Target: a band gap of 2.0 eV, within 0.2 eV. Candidates: 10 crystals that contain scandium. Each is calculated in turn with RPBE, using GPAW. Structures had been relaxed with PBEsol before these calculations.

The mean atomic mass of each candidate is already known:

\begin{tabular}{lrr}
\hline
candidate & structure & mean atomic mass (u) \\
\hline
ScGa2InO6 & R3 & 39.52 \\
Ca2ScNbO6 & P4/mmm & 31.40 \\
ScAlGa4In2Se12 & P1 & 76.41 \\
Sc3GaO6 & R3 & 30.06 \\
MgSc & CsCl type & 34.63 \\
ScAlB2N4 & P3m1 & 18.70 \\
ScZr2CuO6 & I-42m & 38.69 \\
ScZr2AgO6 & I-42m & 43.13 \\
Sc2Ti2O7 & C2/m & 27.06 \\
ScTaSbP & P6\_3mc & 94.66 \\
\hline
\end{tabular}

Since earlier results for crystals that contain scandium mostly pair a higher mean atomic mass with a smaller band gap, the search is guided by the mean atomic mass.

First candidate: ScAlGa4In2Se12, with 0.7 eV.

The result is below the target. A lower mean atomic mass is needed, so ScZr2AgO6 (43.13 u) comes next and gives 2.1 eV.

This crystal meets the target 2.0 eV, and the search ends.